The search described below seeks the share of Si replaced by Ge at which Si3N4 (I-43d) has a density of 5.75 g/cm³, within 0.10 g/cm³, with every run done with PBEsol in VASP. Runs are available at 0, 16.7, 50, 83.3 and 100 % and at no other settings, which means the setting in question can only be one of these.

The first run, at 0 %, gives 3.46 g/cm³. With the first run placed at an extreme setting and its result too low, the remaining choices all lay on one side of it. The search therefore continued with 50 %, and the result there was 4.71 g/cm³.

The change went the right way but fell short, and a run further along, at 83.3 %, yields 5.43 g/cm³. A straight line through the last two runs reaches the target at about 98 %, so the nearest available setting, 100 %, is taken next and gives 5.77 g/cm³. This lies within the tolerance, so the search ends here after four runs.